I want to find the biaxial strain in the (001) plane at which the volume per atom of Ba2ZrTiO6 (Fm-3m) reaches 13.8 Å³, within 0.1 Å³, using PET-OMAD-S+D3(BJ) calculations in UPET. Runs are possible at 0, +1.5, +3 and +4.5 % and at no other setting.

I started at 0 % and got 13.3 Å³. Result is too low. From physics, stretching a crystal usually gives it more volume. Next I ran +1.5 %, and it gave 13.5 Å³. Closer, but not there yet. Going further in the same direction, +4.5 % gives 14.2 Å³. By a straight line through the last two results, the target lies at about +2.8 %. I ran the nearest setting, +3 %, and got 13.8 Å³. This is within tolerance, so the search ends after four runs.